At which biaxial strain in its plane does the minimum direct gap of Bi3Sb3Te6SeS2 (single layer) come to 0.87 eV, within 0.01 eV? I answered this with calculations using LDA in VASP 6.6.1. Only -1.6, -0.8, 0, +0.8 and +1.6 % can be used as settings.

The first run, at 0 %, gives 0.90 eV. The value is too high. Since one run alone does not indicate the direction, I tried -0.8 % next and obtained 0.97 eV. The change went the wrong way. Turning to the other side, at +0.8 %, gives 0.88 eV. This is within the tolerance of the target, so I stopped the search here.